The question was at which thickness of a film with (10-10) faces the surface energy of Cu2Ag (P-3m1) reached 1.317 J/m², within 0.009 J/m². We answered it with r2SCAN calculations in VASP 6.6.1. We could run the calculations at 4.7, 7, 9.3 and 11.7 Å and at no other settings.

First we tried 7 Å. That gave 1.251 J/m². That was too low. One run did not show which way to go, so we tried 9.3 Å. It gave 1.200 J/m². The step led away from the target. On the other side, at 4.7 Å, we got 1.320 J/m². The target was 1.317 J/m², and this result fell within the tolerance. The search ended.